Goal: find, among 11 crystals of three elements, one with a density of states near the Fermi level of 0.420 states/eV per atom (±0.020 states/eV per atom). Each candidate is calculated in turn with r2SCAN in VASP. The structures were relaxed with rev-vdW-DF2 beforehand. Each candidate's mean atomic mass is known in advance:

| candidate | structure | mean atomic mass (u) |
|---|---|---|
| MnGa2S4 | R3m | 46 |
| InPN2 | Pmmn | 43 |
| CrSbI | P-6m2 | 100 |
| B2AsN | P3m1 | 28 |
| TiCrS4 | P2/m | 38 |
| TaTeS | P-6m2 | 114 |
| MnTeS | P-6m2 | 72 |
| CrPtTe4 | P2/m | 126 |
| TaPtS4 | P2/m | 84 |
| TaSiC2 | Pmm2 | 58 |
| HgBiS2 | P3m1 | 118 |

For crystals of three elements, previous calculations show mean atomic mass and density of states near the Fermi level mostly rising together: a higher mean atomic mass, a higher density of states near the Fermi level. The choice follows from that.

Starting with TaPtS4: 0.549 states/eV per atom. Above the target. A lower mean atomic mass is tried with MnTeS (72 u), which gives 0.403 states/eV per atom. This crystal fits, so the search stops.